## Identifying a crystal with a required Debye temperature among crystals of three elements

We sought, among 15 crystals of three elements, a crystal with a Debye temperature of 223.48 K, within 5.00 K. The Debye temperature was calculated for one candidate at a time with EAM in LAMMPS 22 Jul 2025. For reference, the values of volume per atom obtained in earlier calculations are summarised below for all candidates.

```
candidate  structure  volume per atom (Å³)
Cu2AgPt           P2                13.644
Co6NiPd         Pmm2                11.653
Ti2NiCu       P4/nmm                14.535
Fe2NiPt         Pmmm                11.828
FeCo2Ni         Pmm2                11.154
TiTaMo          P3m1                17.109
FeCo2Ni       P4/mmm                11.202
Fe8Ni3Pt       P-3m1                11.672
AgAuPd2         C2/m                15.732
Fe2Co2Ni         R3m                11.293
Ni3PdPt4        P4mm                13.283
Co3NiPd4        R-3m                13.206
FeCo2Cu       P4/mmm                11.446
FeCoPt2         Pmmm                12.846
Fe2Ni9Pd        Cmmm                11.386
```

Previous results for crystals of three elements show a general tendency for the Debye temperature to be lower when the volume per atom is larger, and candidates were chosen with this in mind.

Starting with Cu2AgPt, the calculated Debye temperature is 259.40 K.

As the result exceeds the target, we turned to AgAuPd2, whose volume per atom is larger (15.732 Å³). The calculated value is 226.77 K.

This crystal is therefore the one sought, and the search ends here.